# Matching a required longitudinal speed of sound within crystals that contain tantalum

Of 11 crystals that contain tantalum, which reaches a longitudinal speed of sound of 5.475 km/s, within 0.090 km/s? Calculations with PBEsol in Quantum ESPRESSO answer this, one candidate at a time.

The table gives the mean nearest-neighbour distance of every candidate from earlier calculations.

\begin{tabular}{lr}
\hline
candidate & mean nearest-neighbour distance (Å) \\
\hline
CaTaO3 (cubic perovskite) & 2.16 \\
LiTaO3 (P6\_322) & 2.00 \\
TiTaAl2 (Pmmm) & 2.79 \\
TaIrSi (half-Heusler) & 2.55 \\
TaIrGe (half-Heusler) & 2.58 \\
TaNiSi (half-Heusler) & 2.43 \\
TaRuP (half-Heusler) & 2.51 \\
Ta3VC4 (Cmmm) & 2.17 \\
TaAlC2 (R-3m) & 2.17 \\
TaIrSn (half-Heusler) & 2.67 \\
TaV2W (Heusler) & 2.67 \\
\hline
\end{tabular}

Earlier results for crystals that contain tantalum show that a larger mean nearest-neighbour distance mostly goes with a lower longitudinal speed of sound. This guides the choice of candidates.

First candidate: Ta3VC4. Its longitudinal speed of sound comes out as 7.083 km/s.

This is too high, so the next candidate has a larger mean nearest-neighbour distance: TaIrSn, with 2.67 Å. It gives 4.688 km/s.

Following a linear estimate, the target should lie at a mean nearest-neighbour distance of about 2.51 Å. No remaining crystal is closer to this than TaRuP, at 2.51 Å. Its result is 5.466 km/s.

The result is within the tolerance. This crystal is the one sought, found after three runs.